Which of 17 crystals of space group Pm-3m that contain oxygen has a minimum optical phonon frequency of 76.56 cm⁻¹, within 3.00 cm⁻¹? The minimum optical phonon frequency is calculated with HSE06 in the unnamed code, one candidate at a time.

The table lists the mean atomic mass of each candidate, which is already known.

```
candidate  mean atomic mass (u)
Ba3GaO                    99.54
La3YO                    104.33
Y3AlO                     61.94
Y3MgO                     61.40
Sc4O                      39.16
SrCd3O4                   61.11
Sc3ZnO                    43.25
Sc3CuO                    42.88
Y3GaO                     70.49
Sr3GaO                    69.72
Y3ScO                     65.53
La3GaO                   100.49
CaCd3O4                   55.16
Cd3HgO4                   75.23
Y4O                       74.32
Lu3MgO                   113.04
Y3InO                     79.51
```

Guiding the choice here is a trend from earlier results for crystals of space group Pm-3m that contain oxygen, in which a higher mean atomic mass mostly comes with a lower minimum optical phonon frequency.

CaCd3O4 is the first candidate. Its minimum optical phonon frequency is 102.87 cm⁻¹. Too high. Next comes Y3GaO, whose mean atomic mass is higher at 70.49 u, and it gives 105.22 cm⁻¹. Y3GaO moved the result away from the target. Mean atomic mass is evidently not the only factor, and the search continues. Y3InO follows, as its mean atomic mass of 79.51 u is higher and the last result was too high. The result is 113.59 cm⁻¹. Against the rule of thumb, Y3InO lies further from the target, which shows that mean atomic mass alone does not decide. The search continues. Since the result is too high, La3GaO is chosen for its higher mean atomic mass (100.49 u). It gives 76.16 cm⁻¹. With the target of 76.56 cm⁻¹ met within the tolerance, this crystal is the one that was looked for.